Calculations with rigid-ion Morse in LAMMPS were used to find the biaxial strain in the (0001) plane at which MgZn4O5 (R3m) has a volume per atom of 11.943 Å³, within 0.030 Å³. The answer has to be looked for among -1.5, 0, +1.5 and +3 %, since runs are possible at these settings only.

A value of 11.542 Å³ was obtained from the first run, at -1.5 %. So far the value is too low. The next setting, 0 %, was picked on the side indicated by the fact that stretching a crystal usually gives it more volume, and it gave 11.743 Å³. From a straight line through the last two runs, the target is expected at about +1.5 %. The closest available setting is +1.5 %, and it gave 11.944 Å³. This agrees with the target of 11.943 Å³ within the tolerance. In total, three runs were made.